There are 9 candidates, all crystals of space group I-4m2. The goal is a formation energy of -2.763 eV/atom, with a tolerance of 0.090 eV/atom. Calculations use PBE in SIESTA, one crystal at a time.

Earlier calculations give the volume per atom of each candidate:

```
candidate,volume per atom (Å³)
ZnCd2Se2S,26.7
Al3Ga2In2P7,22.7
Sc2GeSe4,24.2
HfGeO4,12.9
In3As2P,29.0
Cu2AgPt,14.4
Al3PN2,13.6
RbFeNiAs2,21.0
Hf2WSiO8,12.1
```

Earlier results for crystals of space group I-4m2 show a trend. Those with a larger volume per atom mostly have a higher formation energy. This guides the choice.

1. The opening candidate, Cu2AgPt, yields -0.009 eV/atom.
2. The result is too high. Next is Hf2WSiO8, with a smaller volume per atom (12.1 Å³). It gives -2.739 eV/atom.

This is the crystal sought. The search ends.